We search 9 crystals that contain aluminium for a Young's modulus of 36 GPa within 7 GPa, computing one candidate at a time with SevenNet-0 in SevenNet 0.13.0.

Previous calculations supply the formation energy of all candidates, listed below.

| candidate | formation energy (eV/atom) |
|---|---|
| ScAl2InO6 (P-3m1) | −2.805 |
| CaLaAlO4 (I4mm) | −3.225 |
| AlMoB3 (Cm) | −0.274 |
| AlGaIn2Cd2O8 (C2/m) | −1.750 |
| Al4Ni3Ag (R-3m) | −0.292 |
| Al4Cd (R-3m) | 0.051 |
| Al3In3Sb2As3P (P31m) | −0.283 |
| LaAlO3 (Imma) | −3.344 |
| Hf5AlSiC3 (R3m) | −0.845 |

The choice follows a trend from earlier results for crystals that contain aluminium. Where the formation energy is higher, the Young's modulus is mostly lower. You start with AlMoB3, which gives 201 GPa. That is too high, so the next candidate has a higher formation energy: Al4Cd, with 0.051 eV/atom. It gives 35 GPa. The value is close enough to 36 GPa, so this crystal is the answer.